# Share of As replaced by P as a control parameter for the lattice parameter c of RbCd4As3 (R-3m)

The lattice parameter c of RbCd4As3 (R-3m) was calculated with VASP at the PBE level for several values of the share of As replaced by P, until a value of 12.676 Å was reached within 0.008 Å. Only the settings 0, 16.7, 50, 83.3 and 100 % could be sampled in the calculations.

The search was started at 100 %, where 12.598 Å was found. The first run was performed at an end of the range of settings and fell short of the target. The remaining candidates therefore lay on one side only, and the calculation was repeated with 50 %, giving 12.700 Å.

The target lies between the results at 50 % and 100 %, so 83.3 % was chosen next. It gave 12.680 Å. This result agrees with the target within the tolerance, so that no further runs were required.